**Lattice parameter a of AlNi (CsCl type) as a function of share of Ni replaced by Co**

We look for the share of Ni replaced by Co at which AlNi (CsCl type) has a lattice parameter a of 2.8353 Å, within 0.0020 Å. The runs use PBEsol in VASP. The calculations are restricted to the settings 0, 25, 50, 75 and 100 %.

The first run, at 0 %, gives 2.8625 Å. The first run lies at a limit of the range, and its result is too high. Only one direction is left. The run at 50 % gives 2.8457 Å. From the last two runs, a straight line puts the target near 81 %. Taking the closest setting, 75 %, gives 2.8349 Å. The result lies within the tolerance, and the search stops here, after three runs.